We searched for the share of In replaced by Al that brought the lattice parameter b of GaIn3N4 (Cm) to 3.4773 Å, to within 0.0200 Å, using PBE calculations in the unnamed code. Only a fixed set of settings was available for the simulations: 0, 33.3, 66.7 and 100 %.

The initial run was made at 100 % and gave 3.1516 Å. Since the first run, at one end of the settings, had landed too low, the remaining candidates all lay on one side of it. The calculation at 66.7 % followed and returned 3.2532 Å. That step went the right way but not far enough, so the next run was at 33.3 %, further on. It gave 3.3599 Å. The change was in the right direction but too small, so 0 % was tried next and gave 3.4845 Å. That settled it. The result lay within the tolerance, and four runs had been enough. An interpolation between the runs put the exact value of 3.4773 Å at about 1.9 %.